Among 9 crystals that contain iron, one with a volume per atom of 13.4 Å³, within 0.1 Å³, is sought. The volume per atom is obtained with PBE in VASP, one candidate per run.

The candidates and their known mean atomic mass are as follows.

<table>
<tr><th>candidate</th><th>structure</th><th>mean atomic mass (u)</th></tr>
<tr><td>FePd3Pb2Sb2</td><td>Cmc2_1</td><td>129.1</td></tr>
<tr><td>MnInFe2Cu2</td><td>Cmc2_1</td><td>68.1</td></tr>
<tr><td>SmTiFe11C</td><td>Imm2</td><td>58.9</td></tr>
<tr><td>MgHfFe2Pt2</td><td>Imm2</td><td>117.4</td></tr>
<tr><td>YFe2B2</td><td>I4/mmm</td><td>44.4</td></tr>
<tr><td>In2Fe21P6</td><td>Fm-3m</td><td>54.8</td></tr>
<tr><td>Sc2Fe5CoB2</td><td>P4/mbm</td><td>45.0</td></tr>
<tr><td>TbFe6Ge6</td><td>Cmcm</td><td>71.5</td></tr>
<tr><td>Dy3Fe12Pd8Si6</td><td>Fm-3m</td><td>75.1</td></tr>
</table>

Earlier results for crystals that contain iron show that those with a higher mean atomic mass mostly have a larger volume per atom. This guides the choice of the next candidate.

The first candidate is TbFe6Ge6, with a volume per atom of 14.2 Å³.

The result is too high, so the next candidate has a lower mean atomic mass: SmTiFe11C, at 58.9 u. It gives 12.7 Å³.

Fitting a straight line to the last two points gives a target mean atomic mass near 64.8 u. MnInFe2Cu2, with 68.1 u, is the nearest candidate left and gives 14.0 Å³.

Result of the search: no match. To meet the target of 13.4 Å³, the wanted crystal should have a mean atomic mass between 58.9 u and 68.1 u, judging from the computed values and the rule used to choose candidates. No untried candidate lies in this range. The best result was 14.0 Å³, for MnInFe2Cu2.